We want a crystal among 15 crystals of space group Amm2 that contain phosphorus whose density is 3.95 g/cm³ to within 0.20 g/cm³. Each candidate is calculated separately with LDA in GPAW 26.7.0.

The following table gives the mean atomic mass, already known, for each candidate.

| candidate | mean atomic mass (u) |
|---|---|
| Ga2In2SbP3 | 72.97 |
| B4BiP3 | 43.14 |
| Al4AsP3 | 34.47 |
| B2PN | 16.65 |
| Ga4AsP3 | 55.84 |
| Ga4Sb3P | 84.39 |
| W3Mo3B2P2 | 92.29 |
| In4Bi3P | 139.65 |
| AlGa3AsP3 | 50.50 |
| Al4SbAs2P | 51.31 |
| Al2Ga2AsP3 | 45.16 |
| Al4As3P | 45.46 |
| Al2Ga2Sb3P | 73.71 |
| Al3GaAsP3 | 39.81 |
| Al4Sb3P | 63.02 |

Earlier results for crystals of space group Amm2 that contain phosphorus show that those with a higher mean atomic mass mostly have a higher density. This guides the choice.

For Al3GaAsP3, the first candidate, the calculated density is 3.20 g/cm³. The value is too low. Moving to a higher mean atomic mass, we take AlGa3AsP3, whose mean atomic mass is 50.50 u, and obtain 4.07 g/cm³. With this result, the crystal fits the target of 3.95 g/cm³, and no further candidates are needed. The search took two runs.